At which thickness of a film with (001) faces does NiSi (P2_13) reach a mean nearest-neighbour distance of 2.2812 Å, within 0.0010 Å? This is answered with LDA calculations in CP2K. Only the settings 4.5, 6.7, 8.9 and 11.2 Å are available for calculation.

The first run, at 8.9 Å, gives 2.2786 Å. The value lies too low. To find which way to go, the next run is at 11.2 Å, and it gives 2.2812 Å. The deviation from 2.2812 Å is within the tolerance. In total, the search took two runs.